## Tuning the mean nearest-neighbour distance of Cd2PbTe2Se (Imm2) by pressure

Target: a mean nearest-neighbour distance of 2.783 Å for Cd2PbTe2Se (Imm2), within 0.005 Å. Setting varied: pressure. Method: PBEsol in VASP 6.6.1. Only the settings 0, 2, 4 and 6 GPa can be used here, so any value in between has to be judged from these runs.

We start at 6 GPa. This gives 2.678 Å.

At this point the result is too low. It is known that pressure usually brings the atoms closer together. Following that, the next run uses 4 GPa, and the value there is 2.707 Å.

From a linear estimate through the last two points, the target should be reached at roughly -1.2 GPa. Running at the nearest setting, 0 GPa, gives 2.785 Å.

That result is close enough to the target, and the search ends.